At which shear strain between [100] and [010] does Bi2Sb2Te5Se (R3m) reach a band gap of 0.470 eV, to within 0.007 eV? This is settled by r2SCAN calculations run in VASP. For the structures, a prior r2SCAN+D3(BJ) relaxation was used. Of all possible settings, only 0, +1.5, +3 and +4.5 % can be used in a run.

The search starts at +4.5 %, which gives 0.331 eV. Since the opening run already used the extreme setting and fell short, the search can only move one way from here. Running +3 % next: 0.400 eV. Fitting a straight line to the last pair of runs points to about +1.5 %. At +1.5 %, the nearest setting on offer, the result is 0.452 eV. That step went the right way but not far enough, so the next run goes further, to 0 %. It gives 0.471 eV. Close enough to 0.470 eV. Done after four runs.